We seek, among 14 crystals of space group Cmmm, a crystal whose volume per atom is 11.062 Å³, to within 0.300 Å³. Candidates are calculated one after another with r2SCAN in VASP. We know the mean atomic mass of all candidates beforehand. It is given in the table.

| candidate | mean atomic mass (u) |
|---|---|
| Ti5V3Si8 | 39 |
| VMoGe4 | 73 |
| BaCd3O4 | 67 |
| Ba4SnPbO8 | 72 |
| La2YAl3O9 | 39 |
| Zr2HfPb3S9 | 85 |
| MgSb2O6 | 40 |
| WMoSi4 | 65 |
| MgZnSn2O4 | 49 |
| Fe4Co3Pt | 74 |
| V4CN3 | 32 |
| BaMn3O4 | 46 |
| TiMo7 | 90 |
| ScGa2InN4 | 44 |

The choice is guided by a trend seen in earlier results for crystals of space group Cmmm. In these, the volume per atom is mostly larger where the mean atomic mass is higher. The first candidate is Ba4SnPbO8. Its volume per atom comes out as 17.125 Å³. Since the value is too high, the next candidate should have a lower mean atomic mass. For ScGa2InN4 (44 u), the result is 10.915 Å³. This meets the target of 11.062 Å³ within the tolerance. The crystal sought has been found after two runs.